This part asks at which biaxial strain in the (0001) plane the minimum direct gap of Hg3SO6 (P3_121) comes to 0.48 eV, with a tolerance of 0.03 eV. To answer this, calculations were run with LDA in SIESTA. For the relaxation of the crystal structures, r2SCAN+D3(BJ) was used, a different method from the one behind these values. Only a fixed set of settings is available for the runs, namely -1.2, 0, +1.2 and +2.4 %.

The search starts at −1.2 %, where the result is 1.08 eV. Since the first result was too high and it came from the setting at the very end of the range, the search had to move in the only direction left. This led to +1.2 %, which gave 0.68 eV. The last two results suggest, using a straight line, that the target lies at about +2.4 %. The run at +2.4 %, the nearest available setting, gives 0.48 eV. The result is within the tolerance, so the search is complete after three runs.

The table below lists all the runs described above, in the order in which they were made.

```
strain (%)	minimum direct gap (eV)
-1.2	1.08
1.2	0.68
2.4	0.48
```